The task is to find, among 10 crystals of space group Cm that contain phosphorus, a crystal whose band gap is 0.7 eV to within 0.1 eV. Each candidate is calculated in turn with PBEsol+D3(BJ), using GPAW 26.7.0. The structures entering these calculations come from an earlier relaxation with PBEsol.

Below you find the mean atomic mass of each candidate, taken as known before the search starts.

```
candidate    mean atomic mass (u)
Ga5SbAs2P2                   68.2
Ga2In2Sb3P                   95.7
Al3GaAsP3                    39.8
Ga5InAs3P3                   65.1
Al2Ga2As3P                   56.1
AlIn3Sb2P2                   84.6
AlGa2In2P5                   55.1
Al3Ga2In3P8                  50.8
Ga4Sb3P                      84.4
AlIn3As2P2                   72.9
```

Among crystals of space group Cm that contain phosphorus, earlier results show that the band gap is mostly smaller when the mean atomic mass is higher, which gives us a sensible order in which to test the candidates.

1. The calculation for Ga2In2Sb3P, our first candidate, yields 0.0 eV.
2. Because the value is below the target, we look for a lower mean atomic mass and take AlIn3As2P2 (72.9 u). Its result is 0.5 eV.
3. From the last two results, a linear estimate gives a mean atomic mass of roughly 63.8 u. Among the candidates left, Ga5InAs3P3 is nearest with 65.1 u. The result is 0.7 eV.

The search among the crystals is complete, since this one meets the target of 0.7 eV.